# Matching a target density of states near the Fermi level within crystals of space group Immm that contain nitrogen

To find which of 10 crystals of space group Immm that contain nitrogen has a density of states near the Fermi level of 0.70 states/eV per atom within 0.01 states/eV per atom, candidates are calculated one at a time with PBE in SIESTA 5.4.2.

The following values of volume per atom come from earlier calculations on the candidates.

```
candidate  volume per atom (Å³)
HfTi4N5                  10.156
In3Sb2N                  24.708
Zr3CN2                   12.521
In3As2N                  20.621
HfV4N5                    9.561
Ti2Nb3CN4                10.513
Hf2Nb3CN4                11.409
Zr4HfN5                  12.142
Nb3V2CN4                 10.212
In3P2N                   18.833
```

For crystals of space group Immm that contain nitrogen, earlier results suggest that the density of states near the Fermi level is mostly lower where the volume per atom is larger. The choice of candidates follows this trend. The calculation for In3P2N, the first candidate, gives 0.30 states/eV per atom. The result is below the target. The next candidate, HfV4N5, has a smaller volume per atom of 9.561 Å³ and gives 0.69 states/eV per atom. This crystal is the one that was looked for, so the search ends after two runs.